Here is the search for a degree of spin polarisation near the Fermi level of 96.70 %, within 4.00 %, among 11 crystals that contain oxygen. The degree of spin polarisation near the Fermi level was calculated for one candidate at a time, with PBE+rVV10L in VASP. The structures had already been relaxed with PBEsol before any of these calculations.

We already have the mean atomic mass for all of them, as listed here.

```
candidate,structure,mean atomic mass (u)
ZrTi2PbO6,P4/mmm,49.02
BaCoO3,P6_3/mmc,48.85
TiVO4,Cmmm,27.13
BaRuO3,cubic perovskite,57.28
LaFeO3,cubic perovskite,48.55
VWO5,Amm2,44.97
MgCoPt2O4,P2/m,67.17
Sr2ZrRuO6,P4/mmm,46.35
CaRuO3,cubic perovskite,37.83
HfTi2PbO6,P4/mmm,57.74
RuPbO3,cubic perovskite,71.25
```

For crystals that contain oxygen, previous results suggest that where the mean atomic mass is higher, the degree of spin polarisation near the Fermi level is mostly lower. I let that guide the search.

1. The search began with VWO5, giving 69.29 %.
2. With the result too low, I turned to CaRuO3, which has a lower mean atomic mass (37.83 u), and obtained 5.17 %.
3. So CaRuO3 broke the rule of thumb by moving away from the target, and the mean atomic mass isn't all that matters. The search carries on from here. Since the result is below the target, I picked TiVO4, whose mean atomic mass is lower, at 27.13 u. It came out at 99.14 %.

So this is the crystal in question, and the search ended after three runs.